Screening crystals of space group R3m for a particular maximum zone-centre phonon frequency without LO shift

One at a time, 10 crystals of space group R3m are examined with PBEsol in VASP to find a crystal whose maximum zone-centre phonon frequency without LO shift comes to 147.21 cm⁻¹, within 30.00 cm⁻¹.

The following table gives the volume per atom for every candidate, taken from earlier calculations.

```
candidate   volume per atom (Å³)
CsClO3                    19.282
ZnBe3Se2S2                16.834
AlB4As4N                  13.160
Zn3Cd2TeS4                22.923
ZnCd4Te4Se                31.707
Cd4HgTe5                  34.302
CsPbCl3                   35.373
CsLiTaNbO6                13.400
B2SbN                     11.859
AlTlP2                    23.495
```

The choice of candidates is guided by a trend seen in earlier results for crystals of space group R3m, in which a larger volume per atom is mostly accompanied by a lower maximum zone-centre phonon frequency without LO shift. Beginning with B2SbN, the maximum zone-centre phonon frequency without LO shift is found to be 974.44 cm⁻¹. Since the value is too high, the next candidate should have a larger volume per atom. Cd4HgTe5, with 34.302 Å³, gives 158.13 cm⁻¹. That matches the target of 147.21 cm⁻¹, so this crystal is the one being looked for.